Target: a volume per atom of 12.063 Å³ for BaCaTi2O6 (P4/mmm), within 0.010 Å³. Setting: strain along [001] under uniaxial stress. Method: PET-OMAD-S in UPET 0.3.1. Runs can be done only at -2, -1, 0, +1 and +2 %, and at no other settings.

At 0 %, the first result is 11.940 Å³. The current value is too low. It is known that stretching a crystal usually gives it more volume, so +1 % is the sensible next setting. It gives 12.002 Å³. The last two runs, joined by a straight line, suggest about +2.0 %. At +2 %, the nearest setting on offer, the result is 12.065 Å³. This result is within tolerance, and the search is done.

For reference, the runs described so far are collected below in the order in which they were made.

| strain (%) | volume per atom (Å³) |
|---|---|
| 0 | 11.940 |
| 1 | 12.002 |
| 2 | 12.065 |